Which of 12 iridium-doped crystals has a substitution energy of 7.94 eV, within 0.20 eV? Candidates are calculated one by one, using PBEsol in the unnamed code.

Previous calculations provide the distance to the site's neighbours for each candidate, as follows.

```
candidate  crystal structure                      defect  mean distance to neighbours (Å)
In2S3                   R-3c  Ir-doped, cell of 30 atoms                            2.381
TiCo2            cubic Laves  Ir-doped, cell of 24 atoms                            2.401
LiNbO3                   R3c  Ir-doped, cell of 40 atoms                            1.956
CdAs2                 I4_122  Ir-doped, cell of 24 atoms                            2.410
MnAlCo2              Heusler  Ir-doped, cell of 32 atoms                            2.508
Ti                       hcp  Ir-doped, cell of 36 atoms                            2.832
NbCu3S4                P-43m  Ir-doped, cell of 32 atoms                            2.248
Co3Ru2Si5             P4/mmm  Ir-doped, cell of 40 atoms                            2.639
TiAlCo2              Heusler  Ir-doped, cell of 32 atoms                            2.555
Ni3Pt             Cu3Au type  Ir-doped, cell of 32 atoms                            2.525
CoSi2               fluorite  Ir-doped, cell of 24 atoms                            2.426
Hf4Co7Ge6              Im-3m  Ir-doped, cell of 34 atoms                            2.526
```

For iridium-doped crystals, previous results indicate that the substitution energy is mostly lower where the distance to the site's neighbours is larger. The choice of the next candidate follows this trend.

The first calculation, for Ir-doped Ni3Pt, yields 0.42 eV. The value falls short of the target. We therefore moved to Ir-doped LiNbO3, whose distance to the site's neighbours is smaller at 1.956 Å, and obtained 7.90 eV. That identifies the crystal sought. The search is complete after two runs.